The question is at which pressure the band gap of GeO (P4/nmm) comes to 0.90 eV, within 0.01 eV. It was answered by calculations with r2SCAN+rVV10 using VASP 6.6.1. No settings other than 0, 0.5, 1 and 1.5 GPa can be used in the calculations.

The first run, at 0 GPa, gave 1.01 eV. With the first run placed at the end of the range and its value found to be too high, the settings on one side were excluded. The calculation at 1 GPa followed and gave 0.90 eV. This result is within the tolerance, so the search was concluded.